**Using biaxial strain in the (0001) plane to adjust the in-plane stress of ScAlGa2O6 (R3)**

The question is this. At which biaxial strain in the (0001) plane does the in-plane stress of ScAlGa2O6 (R3) reach −14.0 GPa, within 1.0 GPa? We answer it with calculations using PBE in VASP 6.6.1. Only a fixed set of settings can be run: -3, -1.5, +1.5 and +3 %.

A first calculation at +1.5 % gives 6.1 GPa. Here the result is too high. Since more stretching needs more tensile stress, we can tell where to look rather than guess. The next run uses −1.5 %, and it yields −6.7 GPa. Following the straight line through the last two runs leads to about −3.2 %. So the next run is at −3 %, which yields −14.0 GPa. We are now within the tolerance, and the search is complete.

The runs described so far are gathered below. Each row is one run, listed in the order in which it was made.

| strain (%) | in-plane stress (GPa) |
|---|---|
| 1.5 | 6.1 |
| −1.5 | −6.7 |
| −3 | −14.0 |